This search targets a mean nearest-neighbour distance of 2.392 Å, within 0.002 Å, for Cs2HgO2 (I4/mmm), varying the biaxial strain in the (001) plane. All runs use PBE in VASP. Runs can be performed at -2, -1, 0, +1 and +2 %, and at no other setting.

Starting at 0 %, the calculation returns 2.367 Å. The value is too low. One run does not indicate the direction, so a second run follows at +2 %, giving 2.346 Å. A straight line through the last two runs reaches the target at about -2.4 %. The nearest available setting is -2 %, which gives 2.391 Å. This meets the target within the tolerance. In total, three runs were needed.